I want to find the strain along [110] under uniaxial stress at which SrNbO3 (cubic perovskite) has a mean nearest-neighbour distance of 2.2004 Å, within 0.0008 Å. For this, I run PBE calculations in SIESTA 5.4.2. My calculations are restricted to the settings -1.5, -1, -0.5 and 0 %, so I cannot evaluate any value in between.

At -0.5 %, the first calculation yields 2.1977 Å. The last run left the value too low. Given that stretching a crystal usually moves its atoms apart, the next setting should be 0 %. With it I get 2.2018 Å. The search ends without a match. Neighbouring settings -0.5 % and 0 % bracket the target of 2.2004 Å, yet both results stay outside the tolerance. I record 0 % as the closest, with 2.2018 Å, and note that linear interpolation puts the target at about -0.17 %.